This search runs through 9 films that contain gallium, one PBEsol calculation in VASP at a time, until an ionisation energy of 4.96 eV, within 0.02 eV, turns up.

The following table collects the mean nearest-neighbour distance of each candidate, as known from earlier calculations.

```json
[
  {"candidate": "Ga3NO3(0001)", "crystal structure": "P6_3/m", "film": "6.2 Å", "mean nearest-neighbour distance (Å)": 1.800},
  {"candidate": "GaIn2As3(010)", "crystal structure": "Cc", "film": "19.0 Å", "mean nearest-neighbour distance (Å)": 2.508},
  {"candidate": "Ga2InAs3(010)", "crystal structure": "Cmc2_1", "film": "7.1 Å", "mean nearest-neighbour distance (Å)": 2.447},
  {"candidate": "Ga2AsP(11-20)", "crystal structure": "P3m1", "film": "5.9 Å", "mean nearest-neighbour distance (Å)": 2.356},
  {"candidate": "Sr3GaN3(0001)", "crystal structure": "P6_3/m", "film": "10.7 Å", "mean nearest-neighbour distance (Å)": 2.183},
  {"candidate": "Al3Ga2As3P2(11-20)", "crystal structure": "R3m", "film": "5.9 Å", "mean nearest-neighbour distance (Å)": 2.393},
  {"candidate": "AlGa4As3P2(11-20)", "crystal structure": "R3m", "film": "7.9 Å", "mean nearest-neighbour distance (Å)": 2.377},
  {"candidate": "Ga2In2SbAs3(11-20)", "crystal structure": "R3m", "film": "8.5 Å", "mean nearest-neighbour distance (Å)": 2.534},
  {"candidate": "GaCu2BS4(100)", "crystal structure": "I-4", "film": "7.6 Å", "mean nearest-neighbour distance (Å)": 2.014}
]
```

For films that contain gallium, earlier results link the two properties in opposite directions: where the mean nearest-neighbour distance is larger, the ionisation energy is mostly lower. That pattern steers the search.

We begin with Ga2In2SbAs3(11-20), which gives 4.86 eV.

The result falls short. The next candidate, GaIn2As3(010), has a smaller mean nearest-neighbour distance of 2.508 Å and yields 4.86 eV.

Too low. We turn to Ga2InAs3(010), whose mean nearest-neighbour distance is smaller at 2.447 Å, and obtain 4.95 eV.

The result meets the target of 4.96 eV, so this crystal is the answer.